Objective: find the biaxial strain in the (001) plane at which the in-plane stress of Al2GaBP4 (Pm) reaches 2.2 GPa, within 0.2 GPa. Method: GFN1-xTB calculations in tblite 0.8.0. Runs are available only at the following settings: -2, -1, +1 and +2 %.

The search starts at -2 %, which gives -2.7 GPa. Value so far: too low. Known behaviour: more stretching needs more tensile stress. Next setting: -1 %, result -1.3 GPa. Continuing in the same direction, the run at +2 % gives 2.3 GPa. This satisfies the tolerance, so no further runs are needed. Total: three runs.